The aim was to find which of 13 crystals that contain iodine has a maximum zone-centre phonon frequency without LO shift of 417 cm⁻¹ to within 20 cm⁻¹. Candidates were calculated one after another with VASP 6.6.1 at the PBE+D3(BJ) level.

The mean atomic mass of each candidate, which is already known, is listed in the following table.

| candidate | mean atomic mass (u) |
|---|---|
| CaCdI4 (C2/m) | 110 |
| CdI2 (R-3m) | 122 |
| Sb2I3Cl3 (P31m) | 91 |
| LiI (rock salt) | 67 |
| ZrIN (Pmmn) | 77 |
| LuScI2O2 (P4mm) | 84 |
| AuBiAsI (R3m) | 152 |
| MgI2 (P6_3mc) | 93 |
| CdI2 (P6_3mc) | 122 |
| Sc2Te2ICl (P3m1) | 85 |
| Mg2PI (R3m) | 52 |
| Zn2AsI (P3m1) | 83 |
| NbI2O (C2) | 91 |

For crystals that contain iodine, earlier results indicate that the maximum zone-centre phonon frequency without LO shift is mostly lower when the mean atomic mass is higher. This relation was applied in selecting the candidates.

1. The search was started with Sb2I3Cl3, giving 211 cm⁻¹.
2. This result is too low, so a crystal with a lower mean atomic mass was chosen next: Mg2PI, whose mean atomic mass is 52 u. It gave 412 cm⁻¹.

Since this result lies within the tolerance, the search was concluded with this crystal.